Biaxial strain in the (001) plane as a control on the mean nearest-neighbour distance of BAs (zinc blende)

For BAs (zinc blende), the question is which biaxial strain in the (001) plane yields a mean nearest-neighbour distance of 2.0545 Å within 0.0020 Å. Calculations with SCAN, carried out in VASP, provide the answer. It should be kept in mind that the calculations were restricted to -1.5, 0, +1.5 and +3 %.

At 0 %, the initial run returns 2.0690 Å.

The current value is too high, and the physics offers a clear guide here: stretching a crystal usually moves its atoms apart. Following this, the search turns to -1.5 %, where the value is 2.0534 Å.

With the result now inside the tolerance, the search ends. It required two runs in all.

An interpolation between the runs places the exact value of 2.0545 Å near -1.39 %.